### Finding the biaxial strain in the (100) plane at which AlGaO3 (Cm) reaches a wanted band gap

For AlGaO3 (Cm), we ask which biaxial strain in the (100) plane gives a band gap of 2.944 eV, with a tolerance of 0.009 eV, and answer it with PBEsol runs in Quantum ESPRESSO. Runs can be performed at 0, +1, +2 and +3 %, but not at any intermediate setting.

At 0 %, the first result is 3.127 eV. A value that is too high at an end setting leaves only one direction open. Moving that way, we try +1 % next and find 3.067 eV. A linear estimate from the last two results points to about +3.1 %, so we run at +3 % and obtain 2.942 eV. This is within the tolerance, so the search ends here after three runs.